## Searching crystals that contain calcium for a given formation energy

The task is to find, among 12 crystals that contain calcium, one with a formation energy of -2.767 eV/atom, within 0.100 eV/atom. Candidates are calculated one by one with PBE in VASP. Each candidate has a known volume per atom from earlier work. The values are these:

```
candidate,volume per atom (Å³)
Ca2TiPbO6 (Fm-3m),13.4
Ca3Zn2Ni2Si4 (P-3m1),19.7
BaCaYPO6 (F-43m),12.6
Ba3CaAs2O (P4/mmm),36.6
NaCa2OsO6 (Fm-3m),13.0
CaCoHg (Pmc2_1),23.7
CaLaInO4 (I4mm),15.2
BaCaHfTiO6 (F-43m),13.4
Ca4Se3SO12 (Pm),14.9
CaMgO2 (Imma),12.0
Ca2MnSi2Ge (Fddd),21.5
SrCaTi2O6 (P4/mmm),12.0
```

Among crystals that contain calcium, earlier results link the two properties. When the volume per atom is larger, the formation energy is mostly higher. The choice follows this. The search begins with Ca4Se3SO12, whose formation energy is -1.945 eV/atom. Since the result is too high, the next candidate has a smaller volume per atom. This is SrCaTi2O6, with 12.0 Å³. Its result: -3.132 eV/atom. The last two results define a straight line. It meets the target near a volume per atom of 12.9 Å³. Closest left: NaCa2OsO6, at 13.0 Å³, giving -1.795 eV/atom. The last result is too high. So a crystal with a smaller volume per atom is next: BaCaYPO6, with 12.6 Å³. It gives -2.743 eV/atom. This is the crystal that was sought.